For ZrTiZn2O6 (C2/m), the biaxial strain in the (001) plane is sought at which the minimum direct gap equals 2.467 eV to within 0.007 eV. The calculations use LDA in VASP. Before these calculations, the structures were relaxed with PBE, which is not the method used here. The runs are restricted to the settings -2, -1, 0, +1 and +2 %. Intermediate values cannot be computed.

A first run is made at +2 %. It gives 2.490 eV.

Since the first run was made at an extreme setting and returned a value that was too high, the search can continue in one direction only. The next run used +1 % and gave 2.464 eV.

The result lies within the tolerance of the target value, so the search is complete after two runs.

Interpolating between the runs gives about +1.12 % for a value of exactly 2.467 eV.